### Screening crystals that contain oxygen for minimum direct gap

Among 10 crystals that contain oxygen, one with a minimum direct gap of 0.42 eV, to within 0.08 eV, is sought. Each candidate is calculated in turn with PBE+D3 in VASP. Geometries were taken from a prior relaxation with PBE+D3(BJ). The candidates and their known mean atomic masses are:

| candidate | structure | mean atomic mass (u) |
|---|---|---|
| GeO2 | P-3m1 | 34.88 |
| Bi4S3O3 | C2 | 98.01 |
| Bi4BrCl3O4 | Amm2 | 90.51 |
| HgBiO2 | C2/m | 110.39 |
| ZnCd2SnO4 | Pmm2 | 59.11 |
| GeO2 | rutile | 34.88 |
| Tl2O | R-3m | 141.59 |
| Zn3Pb5O8 | P4mm | 85.01 |
| GeO2 | I4/m | 34.88 |
| MgSn3O4 | Cm | 55.55 |

The choice among crystals that contain oxygen is guided by earlier results. Within crystals that contain oxygen, a higher mean atomic mass mostly comes with a smaller minimum direct gap.

The first candidate is Zn3Pb5O8, with a minimum direct gap of 0.78 eV. Since the value is above the target, Bi4BrCl3O4 is chosen for its higher mean atomic mass of 90.51 u. Its result is 2.53 eV. With Bi4BrCl3O4, the result moves the wrong way despite the rule of thumb, so the mean atomic mass does not explain everything. The search proceeds. With the value too high, the next candidate is Tl2O, with a higher mean atomic mass (141.59 u). It yields 0.43 eV. The crystal matches the target of 0.42 eV. The search ends after three runs.